Which biaxial strain in the (001) plane brings the minimum direct gap of HfSi4GeN8 (Pm) to its target value

Our aim was to locate the biaxial strain in the (001) plane at which HfSi4GeN8 (Pm) has a minimum direct gap of 4.349 eV, allowing a deviation of 0.020 eV, and we did this through a series of HSE06@PBE calculations in GPAW 26.7.0. All calculations start from structures that had previously been relaxed with PBEsol. The calculations could only be carried out at -2.4, -1.2, 0, +1.2 and +2.4 %, so the answer has to be read from these settings.

We began at 0 % and obtained 4.255 eV. As the value fell short of the target and one point could not show the way, we added a run at +1.2 %, which returned 4.356 eV. This lies within the tolerance, so the search ended here after two runs. Exactly 4.349 eV would, on interpolating between the runs, be reached at about +1.12 %.